### Which of the crystals of three elements has the wanted density

One candidate at a time, PBEsol calculations in GPAW 26.7.0 give the density of 12 crystals of three elements, until one reaches 13.4 g/cm³ within 0.4 g/cm³.

The candidates and their known mean atomic masses are as follows.

```
candidate	structure	mean atomic mass (u)
Li6In5Cd	P3m1	60.68
CuAsS	Pnma	56.84
LuPtBi	half-Heusler	193.01
Cu6GeSn	Pmm2	71.58
AlCoCu	Pmmm	49.82
Fe2CoPt	Pmmm	91.43
CdSnS2	R-3m	73.81
MnCoNi2	Pmmm	57.81
KMgH3	cubic perovskite	13.29
Rb4PCl	Pmn2_1	68.05
InPd2Sn	P4/mmm	111.59
K2PtF4	P4/mmm	49.90
```

The choice of candidate follows a pattern seen earlier for crystals of three elements. Where the mean atomic mass is higher, the density is mostly higher as well.

The calculation for KMgH3, the first candidate, gives 1.8 g/cm³. To raise the result, we choose InPd2Sn, whose mean atomic mass of 111.59 u is higher. The calculation gives 10.6 g/cm³. This is too low, so a crystal with a higher mean atomic mass is next: LuPtBi, with 193.01 u. It gives 13.5 g/cm³. Its value matches the target of 13.4 g/cm³ within the tolerance, so this is the crystal the search looked for.